The runs below seek the biaxial strain in the (001) plane at which AlRu (CsCl type) has a strain normal to the plane of -1.78 %, within 0.20 %. All of them were carried out with PBEsol in VASP 6.6.1. The settings available for runs are -2, -1, +1 and +2 %, and each run uses exactly one of them.

The search begins at +1 %, where the result is -0.96 %. The value so far was too high, and since a crystal that is stretched in a plane usually gets thinner across it, the search moved to +2 %, which gave -1.86 %.

The result falls within the tolerance around the target -1.78 %, which ended the search after two runs. By interpolation between the calculated points, the value would be exactly -1.78 % at about +1.91 %.